## SrSi (Cmcm): finding the thickness of a film with (001) faces that gives the wanted surface energy

The task is to find the thickness of a film with (001) faces that brings the surface energy of SrSi (Cmcm) to 0.61 J/m², within 0.01 J/m². Calculations with PBE in GPAW answer it. At present the workflow accepts just the settings 6.1, 8.1, 10.1 and 12.2 Å.

At 12.2 Å, the first calculation yields 0.58 J/m². Because the first run starts at the end of the available range and falls short of the target, the search continues only on the remaining side. Setting 10.1 Å follows and yields 0.61 J/m². This is within the tolerance, so the search ends.